# Finding a crystal with a chosen volume per atom among crystals that contain antimony

Our search covers 10 crystals that contain antimony. The target is a volume per atom of 41.6 Å³ with a tolerance of 0.1 Å³. Each step is one calculation with PET-MAD-S 1.6+D3(BJ) in UPET.

Each candidate comes with a known mean atomic mass, as listed here.

```
candidate,structure,mean atomic mass (u)
Sb4Te3Se2S,Cm,105.98
Al2Ga3Sb5,I-4m2,87.19
CuBiSbCl,P3m1,107.43
AlIn3Sb3P,Amm2,95.96
Sb4Te3Se3,C2/m,110.68
Ga5InSbAs5,P3m1,79.98
Sb4Te3Se3,Pmn2_1,110.68
ScSbTeSe2,P2/m,90.45
SbAsTe2Se,R3m,106.17
BiSbI6,P312,136.52
```

For crystals that contain antimony, earlier results suggest a pattern. Where the mean atomic mass is higher, the volume per atom is mostly larger as well. We let this guide the search. First in line is Sb4Te3Se2S. The calculated volume per atom is 29.6 Å³. Too low. To bring the value up, we move to a higher mean atomic mass. The next candidate is BiSbI6 with 136.52 u, and it gives 41.7 Å³. We are now within the tolerance, so this is the crystal the search was meant to find.